The question is which of 11 crystals of three elements has an elastic constant C11 of 624 GPa, within 8 GPa. The elastic constant C11 is calculated with PBEsol in the unnamed code, for one candidate at a time. The table below lists the mean nearest-neighbour distance of each candidate. These values come from earlier calculations.

```
candidate,mean nearest-neighbour distance (Å)
HfTiC (R3m),2.1564
Ti2NiMo (P4/mmm),2.6416
Al5Co4Ru (P4/mmm),2.4646
Al2GeC (P6_3/mmc),2.2422
Mn3AlCo4 (Im-3m),2.4326
ScTi2N (P6_3/mmc),2.3164
CoCuSn4 (P4/mmm),2.6829
Al5AsP4 (I-4),2.3768
TaAl3Ni2 (P4/mmm),2.5315
Ti4CN3 (I4/mmm),2.0980
ScAuGe (half-Heusler),2.6827
```

The choice is guided by earlier results. For crystals of three elements, those with a larger mean nearest-neighbour distance mostly show a lower elastic constant C11. The search starts with Ti2NiMo. It gives 252 GPa. This falls short of the target. The next crystal, Ti4CN3, has a smaller mean nearest-neighbour distance of 2.0980 Å. Its result is 624 GPa. This is the crystal that was looked for. The search ends here.